For Sn2PClO4 (Ama2), the biaxial strain in the (001) plane was sought at which the density equals 4.372 g/cm³ to within 0.010 g/cm³, using VASP 6.6.1 with PBEsol. Runs can be carried out at -1.6, -0.8, 0, +0.8 and +1.6 % and at no other settings.

An initial calculation at 0 % resulted in 4.421 g/cm³. It is known that stretching a crystal usually lowers its density. Because the current value is too high, +1.6 % was chosen next, and it yielded 4.322 g/cm³.

A straight line through the last two runs reaches the target at about +0.79 %. The nearest available setting, +0.8 %, gave 4.372 g/cm³. The required value of 4.372 g/cm³ is reproduced within the tolerance. No further settings were tried.